# SiO2 (rutile): density controlled by strain along [001] under uniaxial stress

This entry determines the strain along [001] under uniaxial stress at which the density of SiO2 (rutile) reaches 4.336 g/cm³, within 0.005 g/cm³, using BKS calculations in LAMMPS. The data cover the settings -3, -1.5, 0, +1.5 and +3 % and no others.

The first run, at 0 %, gives 4.362 g/cm³. The value so far is too high. Since stretching a crystal usually lowers its density, the next setting is +1.5 %, on the side this points to. It gives 4.336 g/cm³. With that, the result lies within the tolerance, and the search stops after two runs.